The task: find, among 12 crystals that contain gallium, a crystal whose maximum instantaneous d-shell moment equals 2.38 μB to within 0.06 μB. PBEsol+DMFT calculations in w2dynamics handle one candidate at a time. A relaxation with PBEsol provides the crystal structures used here. DMFT describes the paramagnet at 600 K.

We start from the maximum lasting d-shell moment of the candidates, which earlier calculations provide and the following table shows.

\begin{tabular}{lr}
\hline
candidate & max. lasting moment of a d shell (μB) \\
\hline
GaCo4Ni3 (P4/mmm) & 0.861 \\
GaRu3Ge2 (P6/mmm) & 0.282 \\
NbGaN2 (P3m1) & 0.114 \\
GaFe2AgTe4 (C2) & 2.741 \\
Mn3Ga (P6\_3/mmc) & 1.476 \\
Mn12Al3Ga (Im-3m) & 1.859 \\
ZrGa5Co (P4/mmm) & 0.075 \\
MgTiGaIr (F-43m) & 0.000 \\
GaNi (CsCl type) & 0.039 \\
MnGaInTe4 (I-4) & 4.760 \\
GaCo3Ge2 (P6/mmm) & 0.265 \\
MnGa4 (Im-3m) & 0.629 \\
\hline
\end{tabular}

To choose candidates, we use a trend from earlier results: among crystals that contain gallium, a larger maximum lasting d-shell moment mostly comes with a larger maximum instantaneous d-shell moment. A first calculation for Mn12Al3Ga yields 2.59 μB. That is too high, so we take a crystal with a smaller maximum lasting d-shell moment: Mn3Ga, with 1.476 μB. It gives 2.41 μB. The result satisfies the target 2.38 μB, so the search ends here. It takes two runs.